At what pressure does the mean nearest-neighbour distance of Ga2InBN4 (Cm) reach 1.7664 Å, to within 0.0020 Å? We answer this with calculations using PBE+D3(BJ) in VASP. Runs are available only at 0, 5, 10 and 20 GPa, and no intermediate settings may be used.

At 0 GPa, the starting point, the result is 1.7774 Å.
At this stage the value is too high. It is known that pressure usually brings the atoms closer together, and so the setting 10 GPa should bring the value closer to the target. The run gives 1.7541 Å.
A linear estimate from the last two points puts the target at roughly 4.7 GPa, so the next run is at 5 GPa, the nearest setting we can use. It yields 1.7653 Å.
This is within the tolerance of the target, so the search ends here.